### The volume per atom of Ge3TeSeS (P3m1) as a function of biaxial strain in the (11-20) plane, with a search for a target value

The question is which biaxial strain in the (11-20) plane brings the volume per atom of Ge3TeSeS (P3m1) to 23.44 Å³ within 0.04 Å³. I calculate this with PBE in GPAW. Runs were possible only at -2.25, -1.5, -0.75 and 0 %, so the answer is limited to these settings.

I start at 0 %, which gives 23.97 Å³. So far the result is too high, and stretching a crystal usually gives it more volume. I therefore tried -1.5 % next and got 23.43 Å³. This result is within the tolerance, which ends the search after two runs. Interpolating between the runs, I estimate that exactly 23.44 Å³ lies at about -1.472 %.